We looked for the biaxial strain in the (001) plane that brings the volume per atom of MnFeNi3Pd3 (P-4m2) to 12.42 Å³ (tolerance 0.01 Å³), calculating with PBEsol in VASP 6.6.1. We can carry out calculations at -1, -0.5, 0, +0.5 and +1 %, and at no other settings.

The first run, at 0 %, gives 12.53 Å³. So far the result is too high, and stretching a crystal usually gives it more volume. That points to −0.5 %, which gives 12.47 Å³. The last two points, joined by a straight line, meet the target at about −0.92 %. We used −1 %, the nearest setting, which gives 12.42 Å³. With 12.42 Å³ at −1 %, the target of 12.42 Å³ is met after three runs.